The aim is to find the biaxial strain in the (010) plane at which the mean nearest-neighbour distance of ErHfC4 (Pmmm) reaches 1.8948 Å, within 0.0009 Å. Calculations with PBEsol in VASP 6.6.1 answer this. Calculations could be carried out at 0, +0.5, +1 and +1.5 % and at no other settings.

At 0 %, the calculation yields 1.8835 Å. The result so far is too low. It is known that stretching a crystal usually moves its atoms apart. The next run therefore uses +0.5 %. It gives 1.8891 Å.

A straight line through the last two runs reaches the target at about +1.01 %. The nearest available setting is +1 %. It gives 1.8949 Å. This is close enough to the target value of 1.8948 Å. The search therefore ends.